Finding a crystal with a given minimum direct gap among crystals that contain silicon

Our goal is a crystal with a minimum direct gap of 1.99 eV, allowing 0.20 eV either way. There are 13 crystals that contain silicon to choose from, and each calculation, done with r2SCAN in VASP 6.6.1, covers one of them. The table below gives the mean atomic mass of each candidate, which is known beforehand.

```
candidate   structure  mean atomic mass (u)
Si3Sn9O16        C222                    50
Si3GeC4          P3m1                    26
HfSi2C3         I-4m2                    45
KAgSiF6         F-43m                    32
Si2N2O         Cmc2_1                    20
HfTiSi2O8        Pmmm                    34
NaLaSi2O6      P4/mmm                    31
Na2ZnSiO4          Pc                    25
ZrSi7C8          P3m1                    24
SiO2         P4_12_12                    20
Cd3SiGe2N6       C2/m                    50
SiGe3O8            C2                    31
Si2Ge3           R-3m                    55
```

For crystals that contain silicon, earlier results show the mean atomic mass and the minimum direct gap mostly moving in opposite directions, so a higher mean atomic mass suggests a smaller minimum direct gap. That guides our choice. Our first calculation is for KAgSiF6, and it gives a minimum direct gap of 3.80 eV. Since the result exceeds the target, the next candidate has a higher mean atomic mass. This is HfSi2C3 (45 u), which gives 0.62 eV. This is too low, so a crystal with a lower mean atomic mass is chosen next: HfTiSi2O8, with a mean atomic mass of 34 u. It gives 1.96 eV. This crystal meets the target, and we have found it after three runs.